**Band gap among crystals of space group R3**

We calculate the band gap of 9 crystals of space group R3 one after the other with PW91 in VASP, until a value lies within 0.1 eV of 1.9 eV.

The mean atomic mass of each candidate is already known and listed below.

| candidate | mean atomic mass (u) |
|---|---|
| Ga3InO6 | 42.00 |
| Al2GaInO6 | 33.45 |
| Li2TaNbSe6 | 76.16 |
| Li2TaNbS6 | 48.01 |
| Al3InO6 | 29.18 |
| NaLiTaNbO6 | 39.98 |
| KLiTaNbO6 | 41.59 |
| AlGa2InS6 | 47.36 |
| LaLuYScO6 | 54.37 |

The search draws on a trend seen earlier for crystals of space group R3: a higher mean atomic mass mostly comes with a smaller band gap. Candidate 1, KLiTaNbO6, yields 2.7 eV. That is too high, so a crystal with a higher mean atomic mass comes next: Li2TaNbS6, with a mean atomic mass of 48.01 u. It gives 0.8 eV. A linear estimate from the last two results points to a mean atomic mass near 44.29 u. The closest remaining candidate is Ga3InO6, at 42.00 u, with 1.9 eV. The search therefore ends: this is the crystal sought.